**Searching crystals of space group Cm for a target band gap**

The task: find one of 10 crystals of space group Cm whose band gap is 1.15 eV, within 0.10 eV. We calculate candidates one by one with r2SCAN in the unnamed plane-wave code. For each candidate, earlier calculations provide the formation energy. We list these values below.

\begin{tabular}{lr}
\hline
candidate & formation energy (eV/atom) \\
\hline
Ti3NbSi8 & -0.516 \\
MgZn5S6 & -1.100 \\
MgZn3O4 & -1.943 \\
Al3Ga2InP6 & -0.590 \\
AlInBAs3 & -0.212 \\
SiGeSn & 0.079 \\
NbGa2SbO8 & -2.111 \\
Sc2Nb2AgAu & -0.120 \\
Mg2SiGeSn2O10 & -2.200 \\
Cd6Te3Se2S & -0.656 \\
\hline
\end{tabular}

The choice follows a trend from earlier results for crystals of space group Cm: a higher formation energy mostly comes with a smaller band gap.

We start with MgZn5S6. The result is 2.89 eV. We need a lower value, so we move to a higher formation energy. SiGeSn has 0.079 eV/atom and gives 0.33 eV. The linear estimate gives a formation energy of about -0.299 eV/atom. Of the crystals left, AlInBAs3 lies nearest, at -0.212 eV/atom. We get 0.64 eV. Fit a straight line to the last two results. The target sits at a formation energy of about -0.691 eV/atom. Cd6Te3Se2S, with -0.656 eV/atom, is the best match left and yields 0.95 eV. The search ends here without a match. The results so far and the search rule place the wanted formation energy between -1.100 eV/atom and -0.656 eV/atom. No untried candidate falls in that range. The closest result is that of Cd6Te3Se2S, with 0.95 eV.